# A band gap target and a screen of crystals that contain phosphorus

The question is which of 12 crystals that contain phosphorus has a band gap of 0.614 eV, within 0.050 eV. The band gap is calculated with HSE06 in VASP 6.6.1, one candidate at a time. Structures came from an earlier relaxation with r2SCAN.

Below is the mean atomic mass of each candidate, which is known in advance.

```
candidate           mean atomic mass (u)
B3P2N (Imm2)                        18.1
Al4Sb3P (P-43m)                     63.0
GaIn5As5P (Cm)                      87.5
CdHgAs2P2 (C222)                    87.5
Ga3B2P4N (R3m)                      36.9
In5SbP2N2 (R3m)                     78.6
Na6SbPTe8 (Amm2)                    82.0
AlP (zinc blende)                   29.0
Al6SbP5 (P3m1)                      36.5
NaLi2LaP2 (P-3m1)                   39.6
Ga5As4P (R3m)                       67.9
SrAl2P2 (P6_3/mmc)                  40.7
```

For crystals that contain phosphorus, earlier results suggest that a higher mean atomic mass usually comes with a smaller band gap, so the choice follows that trend.

I began with NaLi2LaP2 and got a band gap of 1.217 eV. Since the result is above the target, I picked Al4Sb3P, with a higher mean atomic mass of 63.0 u, and got 1.489 eV. Against expectation, Al4Sb3P lands further from the target, which shows that mean atomic mass isn't the only factor. To bring the value down, GaIn5As5P is next, as its mean atomic mass is higher (87.5 u). The result is 0.621 eV. Close enough: this is the crystal that was wanted.